Selection of crystals that contain tellurium by Young's modulus

The search seeks, among 9 crystals that contain tellurium, one with a Young's modulus of 45.14 GPa to within 2.00 GPa, calculating each candidate in turn with Stillinger-Weber in LAMMPS. Earlier calculations give the following mean nearest-neighbour distances for the candidates.

| candidate | structure | mean nearest-neighbour distance (Å) |
|---|---|---|
| Hg7Te5Se2 | Cm | 2.715 |
| Zn2Cd3TeSeS3 | P1 | 2.468 |
| Zn2Cd2TeSe2S | P3 | 2.495 |
| Zn3HgTe4 | Cm | 2.657 |
| Cd2TeS | I-42d | 2.613 |
| ZnHg7Te5Se3 | R3m | 2.683 |
| Hg6Te3SeS2 | P31m | 2.619 |
| Zn3Te2S | C222 | 2.474 |
| Hg5Te4Se | Imm2 | 2.733 |

Among crystals that contain tellurium, a larger mean nearest-neighbour distance has mostly gone with a lower Young's modulus in earlier results. The choice of candidates follows this rule. The first candidate, Hg5Te4Se, gives a Young's modulus of 40.29 GPa. Since the value is too low, Hg7Te5Se2 follows, with its smaller mean nearest-neighbour distance of 2.715 Å. The result is 41.36 GPa. From the last two results, a linear estimate gives a mean nearest-neighbour distance of about 2.651 Å. The closest candidate left is Zn3HgTe4 (2.657 Å), which gives 52.81 GPa. A straight line through the last two results puts the target at a mean nearest-neighbour distance of about 2.696 Å. Of those left, ZnHg7Te5Se3 comes nearest (2.683 Å) and gives 43.86 GPa. This crystal is therefore the one sought, and the search ends.